### Al2GaBN4 (Pm): determination of the pressure that yields a specified band gap

Calculations with HSE06@PBE in GPAW were used to establish at which pressure the band gap of Al2GaBN4 (Pm) comes to 4.62 eV, with a tolerance of 0.02 eV. These calculations start from structures relaxed with a different method, PBE. Runs can be carried out at 0, 3, 6 and 12 GPa and at no other settings.

Starting at 0 GPa gave 4.50 eV. The first run was made at the extreme end of the available settings, and its result was too low. Only settings on one side therefore remain, and 6 GPa was taken next. It gave 4.73 eV. A linear estimate from the last two results places the target near 3.1 GPa. The closest available setting is 3 GPa, which gave 4.62 eV. With this result inside the tolerance, the search was concluded after three runs.